Problem: which of the 15 crystals that contain zirconium has a mean nearest-neighbour distance of 2.63 Å, to within 0.02 Å? The mean nearest-neighbour distance is calculated with rev-vdW-DF2 in CP2K, one candidate at a time.

The candidates are listed below with their mean atomic mass, which is known beforehand.

```
candidate  structure  mean atomic mass (u)
ZrReTe2S2      P-6m2                  99.5
ZrHfSe4         C2/m                  97.6
ZrWSe2S2        P3m1                  82.9
ZrSn2S6        P-3m1                  57.9
ZrHf3Se8        C2/m                 104.9
ZrHfSnS6        P3m1                  64.5
ZrHf2C3        P-3m1                  80.7
Zr2W3Si4        C2/m                  94.0
ZrTa2C3        P-3m1                  81.5
ZrSiN2        P4/mmm                  36.8
ZrPtSe2S2       P2/m                  84.7
ZrTiN2        P4/mmm                  41.8
ZrCo2Si2      I4/mmm                  53.1
ZrPtS4          P2/m                  69.1
ZrRu       CsCl type                  96.1
```

Among crystals that contain zirconium, a higher mean atomic mass has mostly gone with a larger mean nearest-neighbour distance in earlier results, and we use this to choose.

First, ZrHf3Se8: 2.68 Å.

Above target, so the next candidate has a lower mean atomic mass. This is ZrHfSe4, at 97.6 u, giving 2.69 Å.

Against expectation, ZrHfSe4 moved away from the target. The mean atomic mass is therefore not decisive on its own. The search continues. Since the value exceeds the target, we choose a lower mean atomic mass: Zr2W3Si4 (94.0 u), which gives 2.62 Å.

This crystal therefore meets the requirement, which ends the search.